### Cs2PbCl6 (Fm-3m): finding the biaxial strain in the (001) plane that gives a chosen band gap

At what biaxial strain in the (001) plane does the band gap of Cs2PbCl6 (Fm-3m) reach 1.377 eV, within 0.002 eV? Calculations with WC in GPAW answer this question. The calculations start from structures relaxed with another method, PBEsol. The available runs are limited to -2.4, -1.2, 0, +1.2 and +2.4 %.

A first calculation at -2.4 % gives 1.207 eV. The opening run sat at one end of the range of settings. Its value is too low. This leaves only the settings on one side. The search continues with 0 %, which yields 1.372 eV. A further step in the same direction is needed. The run at +1.2 % gives 1.378 eV. The tolerance is satisfied. The search therefore ends. The exact target of 1.377 eV would lie at roughly +1.00 %, by interpolation between the runs.